### Searching crystals of space group R3m for a target mean nearest-neighbour distance

The question here is which of the 11 crystals of space group R3m comes to a mean nearest-neighbour distance of 2.48 Å, to within 0.02 Å. Calculations are done one candidate at a time, with LDA in SIESTA.

The candidates and their previously known mean atomic mass are listed here.

```
candidate    mean atomic mass (u)
ScAuTeS                    100.40
Ge2BiSb3Te8                124.31
GaTlAsP                     95.00
Ga5As3P2                    63.53
BiAs                       141.95
Zr2Hf2N3                    83.06
NiPt3Te4                   144.29
Cd5TeSe2S2                  91.17
Ga2SeS                      62.62
TiTa2Co9                    78.35
NiPtTe2                    127.24
```

Earlier work on crystals of space group R3m suggests that their mean atomic masses and mean nearest-neighbour distances mostly rise together, a higher mean atomic mass going with a larger mean nearest-neighbour distance. That guided the selection here. A first calculation for TiTa2Co9 returns 2.43 Å. To bring the value up, a candidate with a higher mean atomic mass is needed. Zr2Hf2N3, whose mean atomic mass is 83.06 u, gives 2.23 Å. The rule of thumb fails for Zr2Hf2N3: its result is further from the target than before. Mean atomic mass therefore cannot be the only factor, and the search continues. With the result too low, the next choice is Ge2BiSb3Te8, which has a higher mean atomic mass (124.31 u). The calculation gives 2.98 Å. Draw a straight line through the last two results. It reaches the target near a mean atomic mass of 96.81 u. The closest remaining candidate is GaTlAsP (95.00 u), and it gives 2.48 Å. This crystal is therefore the one sought, and the search ends here.